Consider 12 crystals with the Heusler structure. Using PW91 in GPAW, we calculate the density of states near the Fermi level candidate by candidate until one reaches 1.384 states/eV per atom within 0.050 states/eV per atom. The crystal structures used here had been relaxed beforehand with another method, PBEsol.

The mean atomic mass is already known for every candidate and is listed in the table below.

```
candidate,mean atomic mass (u)
FeCoPd2,81.9
MnNi2Sn,72.8
TiTaFe2,85.1
Al2CoCu,44.1
In2CoCu,88.0
FeCoPt2,126.2
Ga2CoCu,65.5
MgZn2Pd,65.4
Li2MgTl,60.6
CoCuAg2,84.6
MgZn2Cu,54.7
MnCo2Si,50.2
```

For crystals with the Heusler structure, earlier results indicate that mean atomic mass and density of states near the Fermi level mostly rise together: those with a higher mean atomic mass tend to have a higher density of states near the Fermi level. We let this steer the search. Beginning with MnNi2Sn, we find 0.652 states/eV per atom. The value lies below the target, so the next candidate should have a higher mean atomic mass. We take In2CoCu, with 88.0 u, and obtain 0.582 states/eV per atom. This time the rule of thumb fails: In2CoCu lies further from the target than before, so the mean atomic mass cannot be all that counts. The search continues. We are below the target and therefore move to a higher mean atomic mass. For FeCoPt2, at 126.2 u, we find 1.363 states/eV per atom. This is the crystal we were looking for, and it took three runs to find it.